Finding the pressure that gives H2C4SN (P2_1/c) a chosen density

The question is at which pressure the density of H2C4SN (P2_1/c) reaches 1.84 g/cm³. A tolerance of 0.02 g/cm³ is allowed. Calculations with HSE06+D3 in VASP answer it. The search is limited to the settings 0, 1.5, 3, 4.5 and 6 GPa.

First run: at 0 GPa, the value is 1.65 g/cm³. The value so far is too low. We know that pressure raises the density. The next setting is therefore 3 GPa. It gives 1.95 g/cm³.

A linear estimate puts the target at about 1.9 GPa. The closest setting we can use is 1.5 GPa. This yields 1.83 g/cm³. The result is close enough to 1.84 g/cm³. No further run is needed.